## Searching films with (100) faces for a given ionisation energy

Among 11 films with (100) faces, we look for one with an ionisation energy of 5.412 eV ± 0.200 eV. Candidates are calculated one by one with PBE in SIESTA. Relaxation of the structures was done first, with r2SCAN.

Known band gaps of the candidates, from earlier calculations:

<table>
<tr><th>candidate</th><th>crystal structure</th><th>film</th><th>band gap (eV)</th></tr>
<tr><td>ZrGeO4(100)</td><td>Cmmm</td><td>6.5 Å</td><td>1.6</td></tr>
<tr><td>YSc4N5(100)</td><td>C2/m</td><td>18.8 Å</td><td>0.3</td></tr>
<tr><td>MgSb2O6(100)</td><td>P4_2/mnm</td><td>7.1 Å</td><td>1.9</td></tr>
<tr><td>BaTeS2(100)</td><td>P-42_1m</td><td>7.2 Å</td><td>1.5</td></tr>
<tr><td>Zn5TeSe2S2(100)</td><td>Imm2</td><td>8.0 Å</td><td>1.9</td></tr>
<tr><td>Sr4CoCuN4(100)</td><td>C2/m</td><td>6.2 Å</td><td>0.2</td></tr>
<tr><td>HfTiO4(100)</td><td>Pmma</td><td>7.8 Å</td><td>2.4</td></tr>
<tr><td>KHF2(100)</td><td>I4/mcm</td><td>13.7 Å</td><td>7.2</td></tr>
<tr><td>LaTaSiGeO8(100)</td><td>I-4m2</td><td>3.5 Å</td><td>1.8</td></tr>
<tr><td>ZnHg2TeS2(100)</td><td>Imm2</td><td>8.6 Å</td><td>1.5</td></tr>
<tr><td>In3AsP2(100)</td><td>Imm2</td><td>4.2 Å</td><td>1.8</td></tr>
</table>

For films with (100) faces, a larger band gap has mostly gone with a higher ionisation energy in earlier results, and the choice follows this.

First candidate: LaTaSiGeO8(100), with 6.478 eV. The value exceeds the target, so the choice moves to a smaller band gap. YSc4N5(100) (0.3 eV) gives 3.446 eV. The result is below the target. A larger band gap is needed, so ZrGeO4(100) (1.6 eV) comes next and gives 7.751 eV. The result is above the target. A smaller band gap is needed, so BaTeS2(100) (1.5 eV) comes next and gives 5.435 eV. The target of 5.412 eV is met by BaTeS2(100), at 5.435 eV.